This search looks for the pressure giving LiF (rock salt) a density of 3.142 g/cm³, with a tolerance of 0.030 g/cm³. Each run is an LDA calculation in SIESTA 5.4.2. For reference, the available settings are 0, 5, 10 and 20 GPa, and no others.

Starting at 0 GPa, the result is 2.848 g/cm³. Because pressure raises the density, and the current value is too low, 5 GPa is the setting to try next. It gives 3.003 g/cm³.

On a straight line through the last two results, the target would lie at about 9.5 GPa. The nearest setting to hand is 10 GPa. It gives 3.133 g/cm³. That is near enough to 3.142 g/cm³. Search finished after three runs.

Summary of the runs, in chronological order:

```
pressure (GPa)  density (g/cm³)
0                         2.848
5                         3.003
10                        3.133
```